Target: a density of 9.486 g/cm³, within 0.200 g/cm³. Candidates: 11 crystals of space group C222. Method: PBEsol in the unnamed plane-wave code, one candidate per run.

Candidates and their known mean atomic masses:

```
candidate    mean atomic mass (u)
Na4Au3PdPb4                   135
Ge2SnO6                        40
Ga2InP3                        58
Si3Sn9O16                      50
ZrHfNb2O8                      49
Ga2InN3                        49
NbGa6W2                        98
Ti2NbGe6                       69
HfTa2Si6                       79
InSn                          117
ZrTi3Si4Ge4                    53
```

Earlier results for crystals of space group C222 show that those with a higher mean atomic mass mostly have a higher density. This guides the choice of candidates.

The search starts with ZrTi3Si4Ge4, which gives 5.793 g/cm³. The result falls short of the target. The next candidate has a higher mean atomic mass: InSn (117 u), which gives 7.274 g/cm³. Since the value is below the target, Na4Au3PdPb4 is chosen next for its higher mean atomic mass of 135 u. It yields 9.576 g/cm³. With this result the target of 9.486 g/cm³ is met. This is the crystal sought.